# Volume per atom of VAlO3 (R-3) as a function of biaxial strain in the (0001) plane

Calculations with PBEsol in Quantum ESPRESSO were used to find the biaxial strain in the (0001) plane that brings the volume per atom of VAlO3 (R-3) to 8.73 Å³ within 0.03 Å³. Within this data set, the setting takes the values -4.5, -3, -1.5 and 0 % only.

The first run, at 0 %, gives 9.23 Å³. It is known that stretching a crystal usually gives it more volume. As the value so far is too high, the next run used -3 % and yielded 8.90 Å³.

Drawing a straight line through the last two points places the target at about -4.5 %. The run at -4.5 %, the nearest available setting, gives 8.72 Å³. The result at -4.5 %, 8.72 Å³, lies within the tolerance, so the search ends after three runs.